The task is to identify, among 10 point defects in crystals that contain silicon, a crystal whose maximum gap near the Fermi level equals 3.6 eV within 0.1 eV. Calculations are performed with PBE+D3(BJ) in CP2K for one candidate at a time. The starting point is the change in volume per atom of the candidates, taken from earlier calculations and given in the following table.

| candidate | crystal structure | defect | change in volume (%) |
|---|---|---|---|
| Si3N4 | P6_3/m | S-doped, cell of 42 atoms | 3.00 |
| In2Si2O7 | C2/m | 14.3% N | 1.80 |
| SiO2 | rutile | 12.5% N, +1% biaxial strain in the (001) plane | 1.01 |
| SiC | R3m | 6.67% Al | 1.08 |
| SiSnC2 | P3m1 | Sb-doped, cell of 32 atoms | −0.18 |
| SnSiO4 | Cmmm | 12.5% Ga | 1.83 |
| Si4GeC5 | Imm2 | 12.5% B | −3.30 |
| SiGeN2O | Cm | S-doped, cell of 30 atoms | 2.77 |
| Si2Ge3SnN8 | Pm | 11.1% Al | 0.37 |
| SiGe | P3m1 | As-doped, cell of 36 atoms | 0.19 |

Among point defects in crystals that contain silicon, a larger change in volume per atom has in earlier results mostly gone together with a larger maximum gap near the Fermi level. The search uses this to decide which candidate to try.

We begin with Sb-doped SiSnC2, and the calculation gives 1.4 eV. Because the last result is too low, we move to S-doped Si3N4, whose change in volume per atom of 3.00 % is larger. The calculation yields 3.6 eV. The crystal therefore matches the target within the tolerance and is the one the search was looking for.